### Which share of As replaced by Ge gives TaAs2 (C2/m) the lattice parameter b we want?

At which share of As replaced by Ge does the lattice parameter b of TaAs2 (C2/m) reach 3.324 Å, within 0.002 Å? I answer this with PBEsol calculations in VASP. For this exercise, runs are possible at 0, 4.17, 8.33 and 12.5 % only.

I begin with 4.17 %, which yields 3.366 Å.

I am above the target and do not yet know in which direction to go. At 8.33 % I get 3.342 Å.

According to a linear estimate from the last two runs, about 11.5 % should hit the target. The nearest available choice is 12.5 %. It yields 3.325 Å.

This is within the tolerance of the target, so I stop here after three runs.